The target for GaN (wurtzite) is a mean nearest-neighbour distance of 1.971 Å, within 0.002 Å. The setting to find is the biaxial strain in the (0001) plane, and PBE calculations in the unnamed plane-wave code are used for it. The available settings are -2, -1, 0, +1 and +2 %, and no others.

A first run at 0 % comes out at 1.967 Å. So far the result is too low. We know that stretching a crystal usually moves its atoms apart. That points to +2 %, which gives 1.980 Å.

Drawing a straight line through the last two results gives roughly +0.6 %. The nearest setting we can use is +1 %, and it gives 1.978 Å. No available setting hits 1.971 Å. It lies between the results of the neighbouring settings 0 % and +1 %, and both miss the tolerance. Closest is 0 % at 1.967 Å. By linear interpolation, the target would be reached at about +0.4 %.